Finding the biaxial strain in the (0001) plane at which Ti2Sn (P6_3/mmc) reaches a target volume per atom

Calculations with PET-OMat-S in UPET are used to find the biaxial strain in the (0001) plane at which the volume per atom of Ti2Sn (P6_3/mmc) equals 18.557 Å³ to within 0.030 Å³. Only the settings -1, -0.5, 0, +0.5 and +1 % were available for the runs.

A first run is made at 0 % and gives 18.414 Å³. It is known that stretching a crystal usually gives it more volume. With the present value too low, the next run therefore uses +0.5 %, which yields 18.572 Å³. This is within the tolerance, so the search ends here. Exactly 18.557 Å³ would follow, by interpolation between the runs, at about +0.453 %.